The question here is at which pressure the mean nearest-neighbour distance of SnPbO3 (cubic perovskite) reaches 2.1888 Å, within 0.0010 Å. Calculations with MS2 in VASP 6.6.1 answer it. One thing to be aware of is that the setting cannot be varied freely. Runs are possible at 0, 2.5, 5 and 7.5 GPa and at no other values.

Starting at 0 GPa, the value is 2.1990 Å. The current result is too high, and pressure usually brings the atoms closer together. Putting those two together, the next setting to try was 2.5 GPa. It gave 2.1887 Å. This result is within the tolerance, which ends the search. To hit 2.1888 Å exactly, interpolation between the runs suggests a setting near 2.48 GPa.